Problem: at which strain along [0001] under uniaxial stress does the transverse strain of Co2NiCu2 (P3m1) reach 0.393 %, to within 0.040 %? We answer this with PET-OMat-S calculations in UPET. Keep in mind that calculations are available only at -1.5, -0.75, +0.75 and +1.5 %, so the answer has to be one of these settings.

We start at +0.75 % and obtain -0.170 %. So far the result is too low. Recall that a crystal that is stretched in one direction usually shrinks across it. Following that, we try -0.75 % next and obtain 0.184 %. Fitting a straight line to the last two results suggests -1.64 %. Rounding to the nearest available setting, we run -1.5 % and get 0.381 %. The result lies within the tolerance, and we are done.